Finding the strain along [0001] under uniaxial stress at which HfSiC2 (R3m) reaches a target minimum direct gap

We determine at what strain along [0001] under uniaxial stress the minimum direct gap of HfSiC2 (R3m) comes to 1.238 eV within a tolerance of 0.004 eV. The calculations are carried out with PBEsol in Quantum ESPRESSO. Only the settings -2, -1, 0, +1 and +2 % are admissible in the runs, which means that the search proceeds over these values alone.

We begin at -1 %, where the calculation yields 1.230 eV. Since the value is too low and a single point cannot indicate which way to proceed, a second run at +1 % follows. It gives 1.182 eV. The previous step led in the wrong direction. We therefore continue at -2 %, on the opposite side, where the result is 1.250 eV. The search ends without a setting that satisfies the tolerance. Settings -2 % and -1 % are neighbours and their results enclose the target of 1.238 eV, yet both miss it by more than allowed. Interpolating linearly between them places the target near -1.4 %, while the closest actual result, 1.230 eV, belongs to -1 %.